The aim is a maximum zone-centre phonon frequency without LO shift of 460 cm⁻¹ for LaClO (P4/nmm), within 1 cm⁻¹. The pressure required is searched for with PBEsol in VASP 6.6.1. Calculations are available for 0, 1.5, 3 and 4.5 GPa only.

A first run at 3 GPa gives 472 cm⁻¹. As the result is too high and its dependence on the setting is not yet known, 4.5 GPa is tried as a second point. It yields 477 cm⁻¹. The target is estimated at about −0.6 GPa by a straight line through the last two points. A run at 0 GPa, the nearest available setting, gives 461 cm⁻¹. This is within the tolerance, and the search is ended.